## Reaching a target lattice parameter a in AlGa4Sb5 (Cm) by adjusting the share of Ga replaced by In

Using r2SCAN in VASP, we look for the share of Ga replaced by In that brings the lattice parameter a of AlGa4Sb5 (Cm) to 7.727 Å, with a tolerance of 0.020 Å. The available settings are limited to 0, 37.5, 62.5, 75 and 100 %.

At 37.5 %, the first calculation yields 7.678 Å.

The result falls short of the target, but one point alone gives no direction. A second run at 75 % yields 7.829 Å.

Between 37.5 % and 75 % the value passes the target. Trying 62.5 %, inside that range, we get 7.779 Å.

The search ends without a match. The target of 7.727 Å falls between the results of the neighbouring settings 37.5 % and 62.5 %, yet both miss it by more than the tolerance. Of the two, 37.5 % comes closest with 7.678 Å. Drawing a straight line between them puts the target at about 50 %.